The task is to find one of 10 crystals that contain sulfur whose bulk modulus is 41.28 GPa, within 0.70 GPa. The bulk modulus is obtained from calculations with SevenNet-0 in SevenNet, made for a single candidate at a time.

The table below gives the volume per atom of every candidate, taken from earlier calculations.

```
candidate	structure	volume per atom (Å³)
Li4Ag4SO3	Imm2	16.16
CaSnSO2	P4/mmm	16.68
NaAgS	Pnma	23.75
TiSnS4	Imma	22.30
MgZn2Cd3Se2S4	P3m1	24.87
Mg2TeS	P3m1	28.38
Hg5Se2S3	Cm	28.54
Li2VCoS4	C2/m	14.93
Ag2HgGeSe2S2	Fmm2	25.80
Cd7Te4Se2S	Cm	32.90
```

Earlier results for crystals that contain sulfur show that those with a larger volume per atom mostly have a lower bulk modulus. This guides the choice among the candidates.

We begin with MgZn2Cd3Se2S4, for which the calculation gives 52.61 GPa. This is too high, so a crystal with a larger volume per atom comes next: Mg2TeS, whose volume per atom is 28.38 Å³. It gives 41.56 GPa. The value lies within the tolerance, so this is the crystal the search was meant to find.